A search over crystals of space group Pmm2 for a chosen maximum zone-centre phonon frequency without LO shift

Here the question is which crystal among 11 crystals of space group Pmm2 reaches a maximum zone-centre phonon frequency without LO shift of 230.8 cm⁻¹, within 20.0 cm⁻¹. We calculate the maximum zone-centre phonon frequency without LO shift candidate by candidate with PET-OMat-S in UPET.

For each candidate we already know the mean atomic mass, as listed below.

```
candidate    mean atomic mass (u)
HfNiSi2                      73.3
CaS3                         34.1
Hf2TiVO8                     48.6
VSiSnC                       52.4
Fe3NiPdPt                    88.0
Ga3In2TlSb6                 114.5
Fe2Ni4PdPt                   81.0
Zr2HfTiN4                    58.1
MnCo2Pt                      92.0
MgZnTeSe                     74.1
AgPtW2                      167.7
```

We can guide the search with a trend seen in earlier results for crystals of space group Pmm2: where the mean atomic mass is higher, the maximum zone-centre phonon frequency without LO shift is mostly lower. The first candidate is MgZnTeSe, and the calculation gives 271.5 cm⁻¹. Because the value is above the target, we look for a higher mean atomic mass and take Fe2Ni4PdPt (81.0 u). Its result is 255.0 cm⁻¹. Since we are above the target, the next candidate should have a higher mean atomic mass. We choose Fe3NiPdPt, whose mean atomic mass is 88.0 u, and get 239.9 cm⁻¹. This is the crystal we wanted, found after three runs.